**A hunt through crystals that contain boron for a target formation energy**

We are looking for a crystal with a formation energy of 0.4445 eV/atom, within 0.0400 eV/atom, among 10 crystals that contain boron. The formation energy of each candidate is calculated with PBE+D3(BJ) in VASP 6.6.1, one by one.

Earlier calculations already give the mean nearest-neighbour distance of each candidate, as listed below.

| candidate | mean nearest-neighbour distance (Å) |
|---|---|
| InB7P4N4 (Pmm2) | 1.6069 |
| Al3B5Sb8 (P3m1) | 2.2589 |
| Ga3B3PN5 (P3m1) | 1.7369 |
| InBP2 (P-3m1) | 2.1739 |
| VSnBC (R3m) | 1.9825 |
| BSb2AsP2 (Cm) | 2.2366 |
| InB7N8 (Cmm2) | 1.4922 |
| VGeBC (R3m) | 1.9542 |
| GaB5PN5 (Cm) | 1.5232 |
| Sc2AlB3N6 (P-6) | 1.5916 |

The choice is guided by a pattern seen earlier in crystals that contain boron. Those whose mean nearest-neighbour distance is larger mostly have a higher formation energy.

Our first calculation, for InB7N8, gives −0.7547 eV/atom. Since the value falls short, we look for a larger mean nearest-neighbour distance and choose BSb2AsP2, with 2.2366 Å. Its result is 0.1979 eV/atom. That falls short of the target, which points to a larger mean nearest-neighbour distance. The choice is Al3B5Sb8, with a mean nearest-neighbour distance of 2.2589 Å, and it comes out at 0.4291 eV/atom. That settles it: this crystal is the one we were after.